Among 10 crystals that contain zirconium, one with a band gap of 2.5 eV, to within 0.2 eV, is sought. Each candidate is calculated in turn with LAK in VASP. Structures used here come from an earlier relaxation with PBEsol. The candidates and their known mean atomic masses are:

| candidate | structure | mean atomic mass (u) |
|---|---|---|
| Zr3SiO8 | P-4m2 | 35.8 |
| ZrTaSi2 | P2_1/m | 82.1 |
| ZrHfC2 | Imma | 73.4 |
| ZrHfC2 | P4/mmm | 73.4 |
| ZrHfSn2O6 | Fm-3m | 60.3 |
| Ba3Zr2O7 | I4/mmm | 58.9 |
| Zr2InN | P6_3/mmc | 77.8 |
| SrZrO3 | P4/mbm | 45.4 |
| Zr3Ti3N4 | Cm | 47.3 |
| Zr2HfGeO8 | Amm2 | 46.8 |

Earlier data on crystals that contain zirconium show that the band gap is mostly smaller where the mean atomic mass is higher. This holds for crystals that contain zirconium and directs the search. For Zr2InN, the first candidate, the band gap comes out as 0.0 eV. The target lies above this value, so Ba3Zr2O7, at a lower mean atomic mass of 58.9 u, is calculated next: 3.9 eV. A linear estimate from the last two results gives a mean atomic mass of about 65.7 u. Of the remaining candidates, ZrHfSn2O6 (60.3 u) is closest. It yields 2.3 eV. This crystal satisfies the target, and no further candidates are needed.